# Setting the minimum direct gap of Na3LiS4 (P3m1) by means of the biaxial strain in the (0001) plane

The question here is at which biaxial strain in the (0001) plane the minimum direct gap of Na3LiS4 (P3m1) reaches 0.982 eV, within 0.010 eV. I answered it with LDA calculations in VASP. I could run the calculations only at the following settings: -2, -1, 0, +1 and +2 %.

I began at 0 %, which gave 1.114 eV.
Too high a value and no indication of direction led to a second run, at +1 %, which yielded 1.173 eV.
A straight line through the last two runs reaches the target at about -2.2 %. The nearest available setting is -2 %, and it gave 0.978 eV.
The run at -2 % gave 0.978 eV, which meets the target of 0.982 eV.